We look for the biaxial strain in the (0001) plane that gives MgI2 (CdI2 type) a minimum direct gap of 3.871 eV, within 0.008 eV. Each run is a PBE+D3(BJ) calculation in GPAW. Runs were possible at a fixed set of settings only. These were -2, -1, 0, +1 and +2 %.

The search begins at 0 %, with a result of 3.774 eV. This falls short of the target. A single run cannot show the trend, so we test +1 %. It gives 3.623 eV. Draw a straight line through the last two points. It reaches the target near -0.6 %. At -1 %, the nearest option, the result is 3.853 eV.

The value moved toward the target but stopped short. The next run, at -2 %, gives 3.872 eV. The value is within the tolerance. No further runs are needed. An interpolation between the runs puts the exact value of 3.871 eV at about -1.95 %.